At which biaxial strain in the (0001) plane does CuCl (wurtzite) have a mean nearest-neighbour distance of 2.3655 Å? Tolerance 0.0020 Å. Runs use PBE in VASP. We can compute at -1, 0, +1 and +2 % and at no other settings.

Run 1, at 0 %, gives 2.3323 Å.

So far the value is too low. We know that stretching a crystal usually moves its atoms apart. That points to +1 %, which gives 2.3500 Å.

By a straight line through the last two points, the target lies at about +1.9 %. The run at +2 %, the closest setting available, gives 2.3647 Å.

That is within the tolerance. We stop here.